Sought is the share of Ti replaced by Sc at which TiB2 (P6/mmm) has a longitudinal speed of sound of 11.32 km/s (within 0.03 km/s). Calculations with PBEsol in VASP are used for this. Runs can be performed at the following settings only: 0, 33.3, 66.7 and 100 %.

A first run at 33.3 % gives 11.59 km/s. Too high a value is found, but one run does not show the direction. A second run at 66.7 % gives 11.39 km/s.

Since the last step was in the right direction but too small, 100 % is calculated next, yielding 11.23 km/s. A setting that meets the tolerance was not found. The results at 66.7 % and 100 %, which are neighbours among the available settings, lie on either side of 11.32 km/s, and the one at 66.7 % is closest, with 11.39 km/s. By linear interpolation, 11.32 km/s would be reached at about 81 %.